# A search over crystals that contain vanadium for a chosen elastic constant C44

The task is to find, among 10 crystals that contain vanadium, a crystal whose elastic constant C44 is 156.6 GPa to within 4.0 GPa. Each candidate is calculated in turn with MACE-MPA-0, using MACE.

For every candidate the volume per atom is known from earlier calculations, and the table below summarises these values.

| candidate | volume per atom (Å³) |
|---|---|
| V3Zn8Pd (P4/mmm) | 14.301 |
| V13Ni3 (P4/mmm) | 12.907 |
| VCrAs2 (P-3m1) | 15.853 |
| V13Co3 (P4/mmm) | 12.781 |
| V2GeSnC2 (P3m1) | 15.240 |
| V7Rh (Im-3m) | 13.457 |
| VPd4Ge (P-6m2) | 15.149 |
| TiVMo2N4 (P3m1) | 9.688 |
| VMoC2 (P4/mmm) | 9.772 |
| NbV2O6 (P-3m1) | 9.956 |

For crystals that contain vanadium, earlier results suggest that a larger volume per atom mostly goes with a lower elastic constant C44. This trend helps us decide which candidate to try next.

The calculation for VCrAs2, our first candidate, yields 116.5 GPa. Since we are below the target, the next candidate should have a smaller volume per atom. We choose V7Rh, whose volume per atom is 13.457 Å³, and get 50.6 GPa. The rule of thumb fails for V7Rh, whose result lies further from the target than before. The volume per atom alone does not settle the matter, and we carry on. Because the value is below the target, we look for a smaller volume per atom and take TiVMo2N4 (9.688 Å³). Its result is 155.5 GPa. This is the crystal we wanted, found after three runs.